The pressure giving a mean nearest-neighbour distance of 2.5240 Å ± 0.0020 Å for TaP (I4_1md) is sought. Runs are made with PBE in Quantum ESPRESSO. The available settings are limited to 0, 2, 4 and 8 GPa.

The search begins at 0 GPa, which gives 2.5328 Å. Result so far: too high. It is known that pressure usually brings the atoms closer together. Accordingly, 4 GPa was run next and gave 2.5169 Å.

By a straight line through the two latest results, the target lies at about 2.2 GPa. The run at 2 GPa, nearest to it, gives 2.5247 Å. This falls within the tolerance, so no further settings were tried.